Screening crystals with the rock-salt structure for a wanted elastic constant C12

Task: find which of 11 crystals with the rock-salt structure has an elastic constant C12 of 20.37 GPa within 2.00 GPa, calculating the elastic constant C12 with MACE-MPA-0 in MACE for one candidate at a time. Mean nearest-neighbour distance for each candidate, from earlier calculations:

```
candidate	mean nearest-neighbour distance (Å)
BAs	2.3325
CrN	2.0529
NdTe	3.1788
LaBi	3.3377
LaP	3.0287
PbSe	3.1147
NdS	2.8768
NdSe	2.9891
GdS	2.8100
MgS	2.6074
NbP	2.4768
```

For crystals with the rock-salt structure, earlier results link a larger mean nearest-neighbour distance mostly to a lower elastic constant C12. The next candidate is picked accordingly. BAs comes first and yields 78.26 GPa. Above the target, so a larger mean nearest-neighbour distance is needed: LaBi, at 3.3377 Å, gives 15.84 GPa. By a straight line through the last two results, the target lies at a mean nearest-neighbour distance of about 3.2647 Å, so NdTe (3.1788 Å) is next: 13.09 GPa. NdTe moves away from the target, so mean nearest-neighbour distance is not the only factor. Continuing. Since the value is too low, the search turns to a smaller mean nearest-neighbour distance, choosing NdSe (2.9891 Å). It gives 16.70 GPa. A linear estimate places the target near a mean nearest-neighbour distance of 2.7962 Å. Of the remaining candidates, GdS (2.8100 Å) is closest and yields 22.23 GPa. The result meets 20.37 GPa within the tolerance, and this crystal is the one looked for.